At which share of Fe replaced by Co does the lattice parameter b of FeB (Pnma) reach 2.958 Å, within 0.002 Å? We answered this with calculations using PBE in the unnamed code. The available runs are restricted to 0, 6.25, 12.5 and 25 %, and intermediate settings were not computed.

The search began at 25 %, where the value is 2.971 Å.

With the first run at an extreme setting giving too high a value, there was only one way to go, and 12.5 % was run next, giving 2.965 Å.

The change was in the right direction but too small, and the next run, at 6.25 %, goes further. It gives 2.954 Å.

Between the neighbouring settings 6.25 % and 12.5 % the result crosses the target of 2.958 Å, but neither lies within the tolerance, so no available setting fits. Of the two, 6.25 % comes closest with 2.954 Å, and a linear estimate puts the target at about 8.5 %.